Tuning Ti2RuMo2 (I4/mmm) to a chosen uniaxial stress by varying the strain along [100] under uniaxial stress

This search asks which strain along [100] under uniaxial stress gives Ti2RuMo2 (I4/mmm) a uniaxial stress of 8.03 GPa, within 0.90 GPa. The calculations are done with PBEsol in VASP. Runs can be done at -2.4, -1.2, +1.2 and +2.4 %, but not at any setting in between or beyond.

The search begins at -1.2 %, with a result of -4.59 GPa. So far the value is too low. Since more stretching needs more tensile stress, the next setting to try is +1.2 %, which gives 4.31 GPa.

Drawing a straight line through the last two points puts the target near +2.2 %, so we run at +2.4 %, the closest setting available, and get 8.35 GPa. This result is close enough, so no further runs are needed.